Here we search for the biaxial strain in its plane that brings the mean nearest-neighbour distance of ZrSnSe4 (single layer) to 2.6958 Å within 0.0020 Å, using PET-OMat-S in UPET. The available settings are -2.4, -1.2, 0, +1.2 and +2.4 %, and no others can be used for a run.

We start at +2.4 % and obtain 2.7345 Å. At this point the value is too high. Recall that stretching a crystal usually moves its atoms apart. Following this, we move to 0 %, which gives 2.7144 Å.

From the last two runs, a straight line suggests -2.2 %. We take the nearest available setting, -2.4 %, and obtain 2.6950 Å. This matches the target of 2.6958 Å within the tolerance, so the search stops after three runs.